Reaching a target density in GaN (wurtzite) by varying the biaxial strain in the (0001) plane

Goal: a density of 5.731 g/cm³ for GaN (wurtzite), within 0.020 g/cm³, by choosing the biaxial strain in the (0001) plane. Method: PBEsol, run in Quantum ESPRESSO. Runs are available only at 0, +1.5, +3 and +4.5 %.

The first run, at 0 %, gives 6.114 g/cm³. So far the value is too high. We know that stretching a crystal usually lowers its density. The search therefore moves to +1.5 %. The result is 5.979 g/cm³. The last two runs define a straight line. That line hits the target at roughly +4.3 %. The run at +4.5 %, the nearest setting, gives 5.723 g/cm³. This falls within the tolerance. No further runs are needed.